We search 9 films with (110) faces that contain oxygen for an ionisation energy of 5.95 eV. The tolerance is 0.09 eV. Candidates are calculated one at a time with PBEsol in Quantum ESPRESSO 7.5. The band gap of every candidate is known from earlier calculations. Here they are.

```
candidate       crystal structure                    film  band gap (eV)
SnSiO4(110)                C222_1                  10.2 Å           2.51
YVO4(110)                I4_1/amd                   5.0 Å           3.13
ZrO2(110)                       –  7 Å, Zr at the surface           3.25
TiO2(110)                P4_2/mnm                  13.0 Å           2.10
ScTaO4(110)                I4_1md                   9.5 Å           3.71
Ba2LiReO6(110)              Fm-3m                  11.4 Å           1.76
AlGaO3(110)                  C2/m                  11.6 Å           1.99
Be3Te2O(110)                    –  12 Å, O at the surface           0.64
NbCoO4(110)                  C2/m                   7.2 Å           0.29
```

Among films with (110) faces that contain oxygen, a larger band gap mostly goes with a higher ionisation energy. Earlier results show this. It guides which candidate to try next. The search begins with YVO4(110), which gives 7.56 eV. The result is too high. AlGaO3(110) has a smaller band gap, namely 1.99 eV. It comes out at 5.93 eV. AlGaO3(110) gives 5.93 eV, close enough to 5.95 eV. We stop here, after two runs.